The aim is to identify which of 11 crystals that contain vanadium has a maximum zone-centre phonon frequency without LO shift of 534 cm⁻¹, within 20 cm⁻¹. The maximum zone-centre phonon frequency without LO shift is calculated for one candidate at a time, using PET-OMat-S in UPET.

The table below gives the known mean atomic mass of every candidate.

| candidate | structure | mean atomic mass (u) |
|---|---|---|
| ZrV2C3 | I4/mmm | 38.19 |
| Sc2V2SiGe | P4mm | 48.75 |
| TiV3SnC3 | P3m1 | 44.43 |
| V3Ni4Si | Pm | 51.96 |
| ErVO4 | I-4m2 | 47.03 |
| Ti2V3Mo3 | Pmm2 | 67.05 |
| Nb5VN6 | P-6m2 | 49.96 |
| HfTiVN3 | I4mm | 53.22 |
| VIn2CS | P-6m2 | 64.93 |
| TaVNi4 | Pmmn | 77.78 |
| TaNbVC3 | P3m1 | 60.14 |

In earlier results for crystals that contain vanadium, those with a higher mean atomic mass have mostly shown a lower maximum zone-centre phonon frequency without LO shift. The search makes use of this relation when selecting candidates. For TaNbVC3, the first crystal considered, the calculation gives 633 cm⁻¹. The target has been exceeded, which calls for a higher mean atomic mass. The next candidate is Ti2V3Mo3, with 67.05 u, and the result is 278 cm⁻¹. The straight line through the two latest results reaches the target at a mean atomic mass near 62.07 u. VIn2CS, whose mean atomic mass of 64.93 u is the closest among those left, gives 535 cm⁻¹. This is the crystal that was sought, and the search concludes here.